For CaMo2PbO8 (I-4), the share of O replaced by Cl is sought at which the lattice parameter a comes to 5.4013 Å (within 0.0070 Å). The runs use PBEsol in the unnamed code. The accessible settings are limited to 0, 3.12, 6.25 and 12.5 %.

The search starts at 12.5 %, which gives 5.4650 Å.

The value from the first run, taken at an end of the range, is too high. This leaves the settings on one side only, and 6.25 % comes next, giving 5.4054 Å.

The target 5.4013 Å is met within the tolerance, and the search ends.